# Search for the share of Br replaced by I at which CaBr2 (Pnnm) reaches a target lattice parameter b

Sought: the share of Br replaced by I at which CaBr2 (Pnnm) has a lattice parameter b of 7.5340 Å, within 0.0300 Å. Calculated with PBEsol in CP2K. Runs are possible only at the following settings: 0, 12.5, 62.5, 75 and 100 %.

Starting at 0 % gives 6.8525 Å.

Run one, at the limit of the range, gave too low a value, which leaves the settings on one side. Of these, 12.5 % is next and yields 6.9465 Å.

By a straight line through the last two runs, the target lies near 91 %. At 100 %, the nearest available setting, the result is 7.5182 Å.

The result is within the tolerance, and the search stops.